For Fe5Co4Ni (P4/mmm), the aim is a density of 8.700 g/cm³, within 0.005 g/cm³. The question is what biaxial strain in the (001) plane gets there, and PBEsol calculations in VASP 6.6.1 answer it. Here the choice is restricted: a run can be set up at -1, -0.5, 0, +0.5 and +1 %, but nowhere else.

At 0 %, the starting point, the result is 8.685 g/cm³. The result so far is too low, and physics points the way: stretching a crystal usually lowers its density. Moving accordingly to −1 % gives 8.718 g/cm³.

Drawing a straight line through the last two results points to roughly −0.45 %. The closest setting on offer, −0.5 %, yields 8.703 g/cm³. That meets the target within the tolerance, so no further runs are needed.